Which of 11 crystals that contain nitrogen has a density of 5.871 g/cm³? A deviation of up to 0.200 g/cm³ is accepted. The density is computed with SCAN+rVV10 in VASP, for one crystal after another. For all candidates, the mean atomic mass is known in advance. It is listed in the following table.

| candidate | structure | mean atomic mass (u) |
|---|---|---|
| MgHfN2 | I4_1/amd | 57.70 |
| CdCN2 | R-3m | 38.11 |
| Zr2Ti2C3N | R-3m | 41.03 |
| ScIn3N4 | P-43m | 55.68 |
| BN | P-6m2 | 12.41 |
| HgCN2 | R-3m | 60.15 |
| Hf2CN4 | P-3m1 | 60.72 |
| TiN | zinc blende | 30.94 |
| ZnCN2 | R-3m | 26.35 |
| HfIn3N4 | Pm-3m | 72.37 |
| Zr2V2C3N | R-3m | 41.80 |

Earlier results cover crystals that contain nitrogen. They show that a higher mean atomic mass mostly comes with a higher density. The workflow uses this to pick candidates.

The search begins with ZnCN2, which gives a density of 4.196 g/cm³. The target is higher than this result. The next choice is Zr2V2C3N, whose mean atomic mass is higher, at 41.80 u. It gives 6.448 g/cm³. From the two latest results, a linear estimate puts the target at a mean atomic mass of 37.84 u. The next candidate is CdCN2, whose mean atomic mass is 38.11 u. The calculation gives 4.843 g/cm³. A straight line through the last two results puts the target at a mean atomic mass of about 40.47 u. Among the remaining candidates, Zr2Ti2C3N comes nearest, at 41.03 u. It gives 5.984 g/cm³. The target of 5.871 g/cm³ is met by this crystal. The search stops after four runs.